# Search among crystals that contain titanium for a crystal with a given minimum direct gap

The aim is to find, among 10 crystals that contain titanium, a crystal whose minimum direct gap is within 0.08 eV of 4.89 eV. Each candidate is calculated in turn with SCAN in GPAW. From earlier calculations, the candidates have the following mean nearest-neighbour distances.

```
candidate                  mean nearest-neighbour distance (Å)
TiNiSi (half-Heusler)                                     2.39
TiO2 (P4_2/mnm)                                           1.95
TiC (zinc blende)                                         2.04
NaTiCuN2 (P-4m2)                                          2.11
TiSiO4 (F-43m)                                            1.65
TiInAu (half-Heusler)                                     2.70
PbTiO3 (P4mm)                                             1.98
TiIrSb (half-Heusler)                                     2.63
SrTiO3 (cubic perovskite)                                 2.12
SrTiO3 (P4mm)                                             2.10
```

Earlier results for crystals that contain titanium show that those with a larger mean nearest-neighbour distance mostly have a smaller minimum direct gap, which guides the choice.

TiIrSb comes first and gives 1.98 eV. A smaller mean nearest-neighbour distance should raise the result, so TiO2 (1.95 Å) is calculated next, giving 2.22 eV. Being too low, the result calls for a smaller mean nearest-neighbour distance. TiSiO4, with 1.65 Å, gives 4.84 eV. This crystal matches the target of 4.89 eV within tolerance and is the one sought, found after three runs.